Tuning the mean nearest-neighbour distance of Ga5As4P (I-4) by biaxial strain in the (001) plane

At which biaxial strain in the (001) plane does Ga5As4P (I-4) have a mean nearest-neighbour distance of 2.427 Å, to within 0.001 Å? We address this with PBE calculations in Quantum ESPRESSO. Only the settings -1.5, -0.75, 0, +0.75 and +1.5 % were available for the runs.

A first calculation at 0 % returns 2.441 Å.

The result so far is too high. It is known that stretching a crystal usually moves its atoms apart. The next run therefore uses −1.5 %. It gives 2.427 Å.

This is close enough to the target value of 2.427 Å. The search therefore ends.